## Worked example: which of the aluminium interstitials has the wanted defect formation energy

Our target is a defect formation energy of 1.50 eV, with a tolerance of 0.10 eV. The candidates are 12 aluminium interstitials. We compute their defect formation energies one by one with PBEsol in Quantum ESPRESSO.

Earlier calculations provide one number per candidate, the maximum shift of a host atom. The table shows them.

```
candidate,crystal structure,defect,max. shift of a host atom (Å)
Al4GeO8,C2/m,"Al interstitial, cell of 27 atoms",1.9
AlIn3O6,R3,"Al interstitial, cell of 41 atoms",1.8
AlGaIn2N4,Pm,"Al interstitial, cell of 33 atoms",1.0
AlGaInN3,P3m1,"Al interstitial, cell of 37 atoms",1.8
Zr4Al2CN,P-3m1,"Al interstitial, cell of 33 atoms",1.8
Al5GaP6,Pm,"Al interstitial, cell of 25 atoms",0.2
AlP,zinc blende,"Al interstitial, cell of 33 atoms",0.1
Al2S3,R-3c,"Al interstitial, cell of 31 atoms",0.4
AlIn2N3,Cmc2_1,"Al interstitial, cell of 37 atoms",1.1
ScAlN2,P3m1,"Al interstitial, cell of 37 atoms",0.5
Al2Au,antifluorite,"Al interstitial, cell of 25 atoms",0.1
AlGaPN,Pmm2,"Al interstitial, cell of 33 atoms",0.6
```

Earlier results for aluminium interstitials show a trend. Those with a larger maximum shift of a host atom mostly have a lower defect formation energy. We use this to guide the choice. Step 1: calculate the Al interstitial in Al5GaP6. The result is 3.09 eV. We are above the target. We therefore move to a larger maximum shift of a host atom. The candidate the Al interstitial in AlIn2N3 has 1.1 Å and gives 4.39 eV. With the Al interstitial in AlIn2N3, the search took a step backwards. The maximum shift of a host atom is evidently not the only influence. We keep searching. We are above the target. We therefore move to a larger maximum shift of a host atom. The candidate the Al interstitial in Al4GeO8 has 1.9 Å and gives 1.32 eV. The result falls short of the target. The next candidate should have a smaller maximum shift of a host atom. We take the Al interstitial in AlIn3O6, whose maximum shift of a host atom is 1.8 Å, and obtain 1.49 eV. The tolerance is met. We have found the crystal after four runs.